We search 13 films with (11-20) faces that contain phosphorus for an electron affinity of 4.44 eV, allowing a deviation of 0.10 eV. The calculations, one candidate at a time, use PBEsol in SIESTA 5.4.2. The following table shows the band gap for each candidate, as obtained in earlier calculations.

```
candidate         crystal structure    film  band gap (eV)
GaInP2(11-20)                   R3m   6.0 Å          0.453
GaIn2P3(11-20)                 P3m1   6.1 Å          0.518
RbBa2PCl2(11-20)              P-6m2   4.5 Å          1.328
Al2AsP(11-20)                   R3m   9.9 Å          0.750
In4As2PN(11-20)                 R3m   6.1 Å          0.527
In2SbP(11-20)                  P3m1   8.7 Å          1.200
Al2GaAs2P(11-20)               P3m1   4.0 Å          1.890
AlGa4P5(11-20)                  R3m   3.9 Å          1.881
K2Be2AsP(11-20)               P-6m2   3.8 Å          1.858
ZnCdPF(11-20)                 P-6m2   4.0 Å          1.623
Ga4InP5(11-20)                  R3m   7.8 Å          1.192
In5As2P3(11-20)                 R3m   6.3 Å          0.500
AlGaSbP(11-20)                 P3m1  16.4 Å          0.434
```

The choice of candidates is guided by earlier results for films with (11-20) faces that contain phosphorus, in which a larger band gap mostly comes with a smaller electron affinity.

As a first candidate we take GaIn2P3(11-20), which gives 4.66 eV.

Because the value is above the target, we look for a larger band gap and take In4As2PN(11-20) (0.527 eV). Its result is 4.36 eV.

This is the crystal we wanted, found after two runs.